Which of 15 crystals that contain aluminium has an elastic constant C11 of 163.58 GPa, within 10.00 GPa? We calculate the elastic constant C11 with MACE-MPA-0 in MACE, one candidate at a time.

The table below collects the formation energy of the candidates, taken from earlier calculations.

```
candidate           structure  formation energy (eV/atom)
AlPd                CsCl type                       -0.88
Sc2AlGa3P5N              P31m                       -0.52
Al4CoNi2Pt             P4/mmm                       -0.72
TiAlCu2                P4/mmm                       -0.21
Ti3AlO6                    R3                       -3.01
AlGa2N3                 I-4m2                       -0.83
AlGaO3                    R3c                       -2.58
AlCuAg2                P4/mmm                       -0.03
Al3P2N                   P3m1                       -0.65
Hf2Al3Ir                 R-3m                       -0.70
Sc2AlInN4                P3m1                       -1.12
MnAl2Ag                P4/mmm                       -0.18
Ti3AlNi4                Im-3m                       -0.41
AlGaO3       cubic perovskite                       -1.78
Sc2Al5InO12                R3                       -3.05
```

For crystals that contain aluminium, a higher formation energy has mostly gone together with a lower elastic constant C11 in earlier results, and this helps us decide which candidate to try. The search starts with Sc2AlInN4, which gives 221.58 GPa. The value lies above the target. We therefore choose a crystal with a higher formation energy, namely Sc2AlGa3P5N (-0.52 eV/atom), which gives 82.72 GPa. The linear estimate from the last two results is a formation energy of about -0.87 eV/atom. The closest remaining candidate is AlPd, with -0.88 eV/atom, and it yields 170.79 GPa. AlPd gives 170.79 GPa, close enough to 163.58 GPa, and the search is complete.